### Adjustment of biaxial strain in the (010) plane to set the mean nearest-neighbour distance of Co3PtSi4 (Amm2)

This section finds, by PBEsol calculations in VASP 6.6.1, the biaxial strain in the (010) plane at which the mean nearest-neighbour distance of Co3PtSi4 (Amm2) comes within 0.001 Å of 2.341 Å. Calculations are available only at 0, +0.5, +1 and +1.5 %.

The search begins at 0 % with a result of 2.336 Å. It is known that stretching a crystal usually moves its atoms apart. As the value so far is too low, the search continued with +1 %. The result was 2.345 Å. A straight line through the last two results puts the target near +0.56 %. At +0.5 %, the nearest setting available, the value is 2.341 Å. This is within the tolerance of the target, and the search ends.